## Mean nearest-neighbour distance of Ta (bcc) as a function of share of Ta replaced by Fe

For Ta (bcc), the share of Ta replaced by Fe is sought at which the mean nearest-neighbour distance equals 2.659 Å to within 0.020 Å. Each run uses PET-OMat-S in UPET 0.3.1. The available settings are limited to 0, 25, 50, 75 and 100 %.

We start at 100 %, which gives 2.455 Å.

The value from the first run, at the end of the range, is too low. The search therefore continues on the one remaining side with 50 %, which yields 2.653 Å. This meets the target of 2.659 Å within the tolerance, and no further runs are needed.